The aim is to find, among 10 crystals of space group P2/m, one with a band gap of 2.7 eV, within 0.1 eV. Candidates are calculated one by one with mBJ in VASP. Geometries were taken from a prior relaxation with PBE. Each candidate's mean atomic mass is available in advance, as listed here.

| candidate | mean atomic mass (u) |
|---|---|
| MgZnSi2N4 | 25.2 |
| SrCuF3 | 41.6 |
| Li5NCl2 | 15.0 |
| Sc7InN8 | 33.8 |
| Pb4TeSeS2 | 137.4 |
| ScInCu2O4 | 43.9 |
| Sc2AlInN4 | 36.0 |
| HfCd4SnO8 | 62.5 |
| Sc3InN4 | 38.2 |
| CsRbCdSnI6 | 121.1 |

Earlier results for crystals of space group P2/m show that those with a higher mean atomic mass mostly have a smaller band gap. This guides the choice. Run 1 is SrCuF3. Its band gap is 3.0 eV. Too high. The next choice is HfCd4SnO8, whose mean atomic mass is higher at 62.5 u. It yields 2.7 eV. This is the crystal that was looked for, after two runs.